Which of 10 crystals of four elements has a transverse speed of sound of 2.2 km/s, within 0.1 km/s? To answer this, the transverse speed of sound is computed with SevenNet-0+D3(BJ), using SevenNet 0.13.0, for one candidate at a time.

From earlier calculations, the mean nearest-neighbour distance is known for every candidate. The values are shown below.

```
candidate,structure,mean nearest-neighbour distance (Å)
In2Sb2Te5Se,R3m,2.965
NaMgHI2,P2/m,2.594
Lu2AlGaO6,Cm,1.957
Al3GaB2P6,Pm,2.140
LaY2ScO6,R3,2.196
Sr2ZrTiO6,Amm2,2.075
Sr4ZrTi3O12,Im-3m,2.129
La2AlGaO6,R-3,2.022
Sc2TiSiO7,Cm,1.783
ZnGa2SiAs4,I-42m,2.406
```

The choice is guided by earlier results for crystals of four elements, in which a larger mean nearest-neighbour distance was mostly accompanied by a lower transverse speed of sound. The calculation for NaMgHI2, the first candidate, gives 1.8 km/s. This is too low, so the next candidate should have a smaller mean nearest-neighbour distance: ZnGa2SiAs4, with 2.406 Å. It gives 2.1 km/s. With 2.1 km/s, ZnGa2SiAs4 meets the target of 2.2 km/s, after two runs in all.